At which biaxial strain in the (10-10) plane does the in-plane stress of Sc2InN3 (P-3m1) reach 4.5 GPa, within 0.9 GPa? This is answered here by calculations with r2SCAN in the unnamed code. The runs were limited to -2, -1, +1 and +2 %, and any answer has to be chosen from among these settings.

Run one is made at -1 %. It gives -4.6 GPa. Because more stretching needs more tensile stress, a result that is too low tells us which side to search on. The next run uses +1 % and gives 4.3 GPa. This is within the tolerance, so the search ends here.